**Selecting by longitudinal speed of sound among crystals of space group Imm2 that contain tin**

Among 11 crystals of space group Imm2 that contain tin, I wanted to find one with a longitudinal speed of sound of 6.643 km/s, allowing 0.090 km/s. Rather than calculating all of them, I computed the longitudinal speed of sound with GFN1-xTB in tblite for one candidate after another. From earlier calculations, the mean nearest-neighbour distance of each candidate is already known. I list these values in the following table.

```
candidate  mean nearest-neighbour distance (Å)
SiGe7Sn2                                  2.50
SiGeSn2                                   2.50
Ge9Sn                                     2.50
Si5Sn                                     2.42
Si3Ge5Sn2                                 2.47
Ge7Sn3                                    2.49
Si2Ge7Sn                                  2.48
Si3GeSn2                                  2.51
Si4SnC5                                   1.92
Si3Ge2Sn                                  2.46
Si4Ge5Sn                                  2.46
```

For crystals of space group Imm2 that contain tin, previous results indicate that the longitudinal speed of sound is mostly lower when the mean nearest-neighbour distance is larger. This tells me which candidate to take next.

The first candidate is SiGe7Sn2, with a longitudinal speed of sound of 4.697 km/s. Too low. The next choice is therefore Si5Sn, with a smaller mean nearest-neighbour distance of 2.42 Å. Its result is 6.672 km/s. The search is over: this is the crystal that meets the target of 6.643 km/s.